Which of 13 films with (0001) faces that contain titanium has a density of states near the Fermi level of 1.68 states/eV per atom, to within 0.04 states/eV per atom? Each candidate is calculated in turn with PBEsol in GPAW 26.7.0.

Each candidate's mean nearest-neighbour distance is already known from earlier work and is given in the table below.

```
candidate,crystal structure,film,mean nearest-neighbour distance (Å)
Ti3In2(0001),–,"12 Å, In at the surface",2.8400
Ti11Ta2(0001),–,"12 Å, Ta at the surface",2.6216
Zr2Ti11(0001),–,"12 Å, Zr at the surface",2.6863
Ti3N2(0001),R-3c,7.2 Å,1.9763
ZrTi3(0001),P6_3/mmc,4.7 Å,2.6643
Ti3Nb2(0001),–,"12 Å, Nb at the surface",2.8708
Ti2O3(0001),R-3c,4.6 Å,1.8702
TiNb(0001),–,"9 Å, Nb at the surface",2.8792
TiAg(0001),–,"9 Å, Ag at the surface",2.7831
HfTi3(0001),P6_3/mmc,4.7 Å,2.6570
Ti3Al2(0001),–,"12 Å, Al at the surface",2.8266
Ti3Ta2(0001),–,"12 Å, Ta at the surface",2.8489
TiTa(0001),–,"9 Å, Ta at the surface",2.8625
```

The choice is guided by earlier results for films with (0001) faces that contain titanium: in these, the density of states near the Fermi level is mostly higher where the mean nearest-neighbour distance is larger.

First, Ti2O3(0001) is calculated: 0.62 states/eV per atom.

The value is below the target. The next candidate has a larger mean nearest-neighbour distance: Ti11Ta2(0001), at 2.6216 Å, which gives 1.08 states/eV per atom.

This is too low, so a crystal with a larger mean nearest-neighbour distance is tried next: TiNb(0001), whose mean nearest-neighbour distance is 2.8792 Å. It gives 1.76 states/eV per atom.

A straight line through the last two results puts the target at a mean nearest-neighbour distance of about 2.8489 Å. Of the candidates left, Ti3Ta2(0001) comes nearest (2.8489 Å), and it gives 1.63 states/eV per atom.

Too low, so Ti3Nb2(0001) is chosen next for its larger mean nearest-neighbour distance of 2.8708 Å. Its result is 1.75 states/eV per atom.

Since this lies above the target, the next candidate is TiTa(0001), with a smaller mean nearest-neighbour distance of 2.8625 Å. It gives 1.75 states/eV per atom.

Search closed after six runs. On the evidence gathered, the wanted mean nearest-neighbour distance should lie between 2.8489 Å and 2.8625 Å. None of the candidates not yet calculated falls in that window. Of those calculated, Ti3Ta2(0001) came nearest, at 1.63 states/eV per atom.